Calculations with rVV10, performed in the unnamed plane-wave code, are used to determine the biaxial strain in the (001) plane at which the mean nearest-neighbour distance of TiCrBr2O2 (Pmm2) equals 2.156 Å to within 0.002 Å. Within this study, a crystal can be evaluated at -3, -2, -1 and 0 % only.

The search begins at −1 %, where the result is 2.169 Å. So far the value is too high. It is known that stretching a crystal usually moves its atoms apart. The search therefore moves to −2 %, and the result is 2.157 Å. This agrees with the target of 2.156 Å within the tolerance, and the search ends after two runs.